Candidates: 15 crystals that contain titanium. Target formation energy: -0.55 eV/atom, within 0.10 eV/atom. Method: PBEsol in the unnamed plane-wave code, one candidate at a time.

The volume per atom of every candidate is known from earlier calculations. It is listed below.

```
candidate  structure  volume per atom (Å³)
TiW2          I4/mmm                  15.6
TiW3          P4/mmm                  15.5
TiTaCN          Pmm2                  10.5
TiRuPb2O6     P4/mmm                  12.0
Ti2SnN2O        I4mm                  12.7
Zr2TiN3       I4/mmm                  11.1
TiZnCo6C2     P4/mmm                  10.1
TiAl2Pt      Heusler                  14.8
Ti4InGeC2      P-6m2                  13.8
TiCuO2           R3m                   9.9
Ca2TiSnO6     P4/mmm                  12.2
ZrTiMo2N4       P3m1                  10.2
Hf3TiO8         Immm                  11.9
TiAlWMo         P4mm                  15.4
TiNb2Ru3      P4/mmm                  15.0
```

Earlier results for crystals that contain titanium show a trend. Those with a larger volume per atom mostly have a higher formation energy. This guides the choice. First up: TiW2, with a calculated formation energy of -0.06 eV/atom. The result exceeds the target. So the search moves to a smaller volume per atom, picking TiAl2Pt (14.8 Å³). The result is -0.62 eV/atom. This is the crystal sought. The search ends after two runs.